Which of 14 crystals of space group R3m that contain phosphorus has a band gap of 0.405 eV, within 0.060 eV? We answer this one candidate at a time. Each calculation uses optB88-vdW in SIESTA.

The mean nearest-neighbour distance of every candidate is known from earlier calculations. It is shown below.

| candidate | mean nearest-neighbour distance (Å) |
|---|---|
| In7Sb3P4 | 2.669 |
| Al7Sb3P4 | 2.477 |
| NaPO3 | 1.679 |
| Ga2In2As3P | 2.542 |
| AlIn4P5 | 2.530 |
| GaInP2 | 2.454 |
| B7Sb3P4 | 2.056 |
| GaBAsP | 2.128 |
| In5As3P2 | 2.630 |
| AgPO3 | 1.723 |
| GaInSbP | 2.528 |
| InPO3 | 1.709 |
| ScNbPS2 | 2.509 |
| Al5As3P2 | 2.434 |

Among crystals of space group R3m that contain phosphorus, a larger mean nearest-neighbour distance mostly goes with a smaller band gap. Earlier results show this. We use it to pick the next candidate.

1. We start with GaInSbP. The result is 0.000 eV.
2. The value falls short of the target. We pick a smaller mean nearest-neighbour distance. GaInP2 has 2.454 Å and yields 0.379 eV.

That is the crystal we wanted. The search took two runs.